Among 11 films that contain tellurium, we seek one with an electron affinity of 4.025 eV ± 0.040 eV, computing candidates in turn with AM05 using SIESTA. Geometries come from an earlier relaxation with PBEsol. Earlier calculations give the band gap of each candidate:

```
candidate           crystal structure   film  band gap (eV)
GaCuTeS(11-20)                    R3m  7.9 Å          0.805
Pb3Te2Se(110)                  I4/mmm  6.3 Å          1.042
GeSn4Te4Se(11-20)                 R3m  6.5 Å          0.381
Cd3Te2Se(100)                   I-4m2  9.0 Å          1.528
YInTeSe(11-20)                    R3m  6.3 Å          1.134
ScZn2Te3H(11-20)                P-6m2  3.9 Å          0.814
SnPb2TeSe2(010)                  Imm2  6.2 Å          0.978
Zn5Te2Se2S(11-20)                 R3m  8.1 Å          2.201
Ge3TeSeS(11-20)                  P3m1  5.9 Å          0.630
CdHg2Te3(010)                    Imm2  6.9 Å          1.393
Cd2Hg2Te3Se(11-20)               P3m1  6.8 Å          1.650
```

The choice is guided by earlier results for films that contain tellurium: those with a larger band gap mostly have a smaller electron affinity.

We start with YInTeSe(11-20), whose electron affinity comes out as 2.985 eV.

The result falls short of the target. Next is GeSn4Te4Se(11-20), with a smaller band gap of 0.381 eV, which yields 4.037 eV.

The search stops here: this is the crystal sought.